Candidates among crystals of space group Pnma for a required mean nearest-neighbour distance

Among 10 crystals of space group Pnma, the one with a mean nearest-neighbour distance of 1.8394 Å, within 0.0600 Å, was sought. The mean nearest-neighbour distance was calculated for one candidate at a time with PBE in VASP. The following table gives the known mean atomic mass of every candidate.

| candidate | mean atomic mass (u) |
|---|---|
| CaSO3 | 24.0 |
| MgAuP | 84.1 |
| Ba2Sn | 131.1 |
| CoPdAs | 80.1 |
| CdSnO3 | 55.8 |
| LiNbO3 | 29.6 |
| Ba2Ge | 115.8 |
| MgRuO3 | 34.7 |
| Ba2Si | 100.9 |
| CoSi | 43.5 |

Among crystals of space group Pnma, a higher mean atomic mass has been found in earlier results to go mostly with a larger mean nearest-neighbour distance, and the choice of candidates was guided accordingly.

The first candidate is CaSO3, whose mean nearest-neighbour distance was calculated as 1.7215 Å. A crystal with a higher mean atomic mass was needed after this low value, and MgRuO3, at 34.7 u, was calculated, giving 1.9924 Å. A straight line through the last two results places the target at a mean atomic mass of about 28.7 u. Of the remaining candidates, LiNbO3 comes nearest (29.6 u), and it gave 1.9243 Å. The search was concluded without a match. On the basis of the results obtained and the rule by which the search was guided, the sought crystal would be expected to have a mean atomic mass between 24.0 u and 29.6 u, but none of the remaining untried candidates falls in that range. The closest value found was that of LiNbO3, at 1.9243 Å.